### Finding the pressure that gives ReO3 (ReO3 type) a chosen density

Here we search for the pressure that brings the density of ReO3 (ReO3 type) to 7.729 g/cm³, to within 0.020 g/cm³. Each trial is a calculation with SCAN in GPAW. Only 0, 5, 10 and 15 GPa are available as settings for the runs, and any answer must be chosen from among them.

We begin with a first run at 15 GPa, which gives 7.850 g/cm³. Because the current value is too high, we need to push it the other way. Here a basic physical fact helps: pressure raises the density. Following it, we choose 5 GPa and obtain 7.590 g/cm³. A linear estimate from the last two runs points to roughly 10.3 GPa. The nearest setting we can use is 10 GPa, which gives 7.723 g/cm³. This is close enough to 7.729 g/cm³ to count as a match, so no further runs are needed. In total we made three runs.